Among 12 crystals of space group R3m that contain oxygen, we look for one whose band gap comes to 7.14 eV, with a tolerance of 0.10 eV. We compute the band gap candidate by candidate, using G0W0@PBE in VASP. We first relax all structures with r2SCAN and then carry out the calculations on them. Each candidate comes with a known mean atomic mass, listed in the table below.

```
candidate   mean atomic mass (u)
KNO3                          20
KPO3                          24
KBrO3                         33
Cs2CdSeSO6                    53
ZrHfPb2O6                     78
Al2O3                         20
RbBrO3                        43
AgNO3                         34
AgCNO                         37
KNbO3                         36
ScAlO3                        24
K2BrClO6                      29
```

Among crystals of space group R3m that contain oxygen, a higher mean atomic mass mostly goes with a smaller band gap, according to earlier results. This guides which candidate I pick next.

The first candidate is ScAlO3, and its band gap is 4.76 eV. Because the result is too low, we move to a lower mean atomic mass and choose KNO3 (20 u). Its result is 7.10 eV. The search stops here, after two runs, because this crystal meets the target closely enough.